Among 8 crystals of space group P31m, we look for one with an electronic permittivity of 4.89, within 0.20. The electronic permittivity is calculated with PBE in VASP for one candidate after another.

We start from values of band gap that were already calculated for every candidate:

| candidate | band gap (eV) |
|---|---|
| Al5InN6 | 2.929 |
| Al6As5P | 1.767 |
| ScAl5N6 | 3.883 |
| Si5SnC6 | 2.469 |
| Si5PbC6 | 2.014 |
| Al5InP6 | 1.868 |
| Si5GeC6 | 2.380 |
| Al3Ga2InP6 | 1.554 |

We let earlier results for crystals of space group P31m guide the choice. In those, a larger band gap mostly came with a lower electronic permittivity.

1. We begin with Si5PbC6, for which the calculation gives 8.51.
2. Since we are above the target, we choose a crystal with a larger band gap. ScAl5N6, at 3.883 eV, gives 5.01.

This is the crystal we were looking for, and the search ends here after two runs.